We search 11 point defects in crystals that contain selenium for one with a change in volume per atom of 3.306 %, within 0.200 %, and calculate the change in volume per atom with PBE+D3(BJ) in GPAW for one candidate at a time.

The following table collects the distance to the site's neighbours of the candidates from earlier calculations.

| candidate | crystal structure | defect | mean distance to neighbours (Å) |
|---|---|---|---|
| W2Mo2Te3Se5 | P3m1 | V-doped, cell of 36 atoms | 2.5686 |
| W2SeS3 | P3m1 | 12.5% V | 2.3636 |
| WMoSe2S2 | P-3m1 | Bi-doped, cell of 36 atoms | 2.7432 |
| TaMoSeS3 | P3m1 | 8.33% As | 2.5344 |
| TaMoSe2S2 | P3m1 | Nb-doped, cell of 24 atoms | 2.5124 |
| Hf2TeSe3 | P-3m1 | 16.7% N | 2.1629 |
| Mo2SeS3 | P3m1 | As-doped, cell of 24 atoms | 2.5293 |
| HfPt2Te5Se | P3m1 | Bi-doped, cell of 36 atoms | 2.7761 |
| ZrSe2 | CdI2 type | 25% In, +1% biaxial strain in the (0001) plane | 2.7570 |
| Mo2Se3S | P3m1 | I-doped, cell of 24 atoms | 2.7679 |
| GaTlTeSe | P-6m2 | Sn-doped, cell of 32 atoms | 2.8014 |

For point defects in crystals that contain selenium, earlier results show that the change in volume per atom mostly rises with the distance to the site's neighbours, with a larger distance to the site's neighbours giving a larger change in volume per atom. This steers the search.

The search begins with TaMoSeS3 with 8.33% As. Its change in volume per atom is −0.138 %.

Too low. We therefore turn to Bi-doped WMoSe2S2, whose distance to the site's neighbours is larger at 2.7432 Å, and obtain 3.421 %.

The search ends with Bi-doped WMoSe2S2, which gives 3.421 % and meets the target.